For MgVO2 (C2/m), we look for the strain along [100] under uniaxial stress that brings the volume per atom to 9.593 Å³, allowing a tolerance of 0.010 Å³. Each run is a calculation with r2SCAN in the unnamed code. It is worth stating the constraint explicitly: the only settings available for runs are -1, 0, +1 and +2 %.

Starting at -1 %, we find 9.511 Å³.

The value so far is too low. Since stretching a crystal usually gives it more volume, the next setting should lie on the side this indicates, and so we take +1 %, which gives 9.623 Å³.

From a linear estimate based on the last two runs, the target should lie near +0.5 %. The run at 0 %, as close as the settings allow, gives 9.566 Å³.

Here the search ends without a match. The settings 0 % and +1 % are neighbours, and the target of 9.593 Å³ falls between their results, but neither result lies within the tolerance. The closer of the two is 0 %, at 9.566 Å³. A straight line between the two results would reach the target at about +0.5 %.